Among 8 crystals that contain aluminium, one with a formation energy of −0.216 eV/atom (tolerance 0.050 eV/atom) is sought. Each candidate is calculated in turn at the r2SCAN level in VASP 6.6.1. Values of volume per atom for each candidate, from earlier calculations, are listed below.

```
candidate,structure,volume per atom (Å³)
Al4CoNiPt2,Pm,13.2
LuAl2CNO,R-3m,11.8
ScAl2GaN4,P-42m,11.7
NbAlCoPt,Pmmm,14.3
AlGaIn2Sb4,Pmm2,32.1
Al3Cu2,P-3m1,14.5
Nb3AlCN3,Pmm2,10.4
Al3Co,P6_3/mmc,13.7
```

In earlier results for crystals that contain aluminium, volume per atom and formation energy mostly increase together. Candidates are chosen accordingly.

Nb3AlCN3 is calculated first and gives −0.987 eV/atom.

Since the value is below the target, Al3Cu2 is chosen next for its larger volume per atom of 14.5 Å³. It yields −0.193 eV/atom.

With this result the target of −0.216 eV/atom is met. This is the crystal sought.